The target is a maximum zone-centre phonon frequency without LO shift of 1826 cm⁻¹ within 60 cm⁻¹. Candidates are 11 crystals that contain platinum, calculated successively with AM05 in VASP.

For guidance, the mean atomic mass of each candidate is listed:

| candidate | structure | mean atomic mass (u) |
|---|---|---|
| Cs2PtC2 | P-3m1 | 97.0 |
| PtAs | NiAs type | 135.0 |
| Ga2NiPt | P4/mmm | 98.3 |
| PtRu | CsCl type | 148.1 |
| YPtSb | half-Heusler | 135.2 |
| PtReSb | half-Heusler | 167.7 |
| PtMo | Pmma | 145.5 |
| Ga2PdPt | P4/mmm | 110.2 |
| ScPtSb | half-Heusler | 120.6 |
| Rb2PtC2 | P-3m1 | 78.0 |
| MnPtSb | half-Heusler | 123.9 |

For crystals that contain platinum, earlier results link a higher mean atomic mass mostly to a lower maximum zone-centre phonon frequency without LO shift. This guides the selection. For PtReSb, the first candidate, the maximum zone-centre phonon frequency without LO shift is 160 cm⁻¹. This is too low, so a crystal with a lower mean atomic mass follows: Ga2NiPt (98.3 u), giving 227 cm⁻¹. The result falls short of the target. Next is Rb2PtC2, with a lower mean atomic mass of 78.0 u, which yields 1785 cm⁻¹. The search stops here: this is the crystal sought.